**Finding a crystal with a chosen volume per atom among crystals that contain germanium**

Out of 9 crystals that contain germanium, I looked for one with a volume per atom of 17.95 Å³, within 0.30 Å³. Each candidate was calculated in turn using PBEsol in the unnamed code.

The mean atomic mass was already available for all the candidates and is listed below.

| candidate | mean atomic mass (u) |
|---|---|
| Hf3TaSiGe (Aem2) | 136 |
| LaYSiGeO7 (P1) | 40 |
| ZrTiGe (I4/mmm) | 71 |
| Ti3GeO8 (C2/m) | 29 |
| GeO2 (Pbcn) | 35 |
| ZrNbSi8Ge2 (Amm2) | 46 |
| Ti3Ni3SiGe2 (P-6) | 55 |
| Ir4SiGe3 (R3) | 127 |
| GaRu3Ge2 (P6_3/mmc) | 86 |

Among crystals that contain germanium, previous results show that the volume per atom is mostly larger where the mean atomic mass is higher, so the choice was guided by the mean atomic mass.

First, GaRu3Ge2 was calculated, and the result is 16.45 Å³.

The value is below the target, so the next candidate has a higher mean atomic mass. This is Ir4SiGe3 (127 u), which gives 14.09 Å³.

For Ir4SiGe3 the value went the wrong way, which shows that the mean atomic mass does not decide everything. The search carries on from here. Since the result is too low, I moved to Hf3TaSiGe, whose mean atomic mass is higher at 136 u, and this gives 17.76 Å³.

This is close enough to 17.95 Å³ to meet the tolerance, so this crystal is the one that was wanted.